## Search over biaxial strain in its plane for a set mean nearest-neighbour distance in TaNbPdS6 (single layer)

This brief seeks the biaxial strain in its plane that brings the mean nearest-neighbour distance of TaNbPdS6 (single layer) to 2.434 Å within 0.002 Å, using PW91 in SIESTA. Runs can be performed only at 0, +1, +2 and +4 %.

At 0 %, the first result is 2.427 Å.

With the result too low and given that stretching a crystal usually moves its atoms apart, the search moves to +1 %: 2.434 Å.

This is within the tolerance, so the search ends.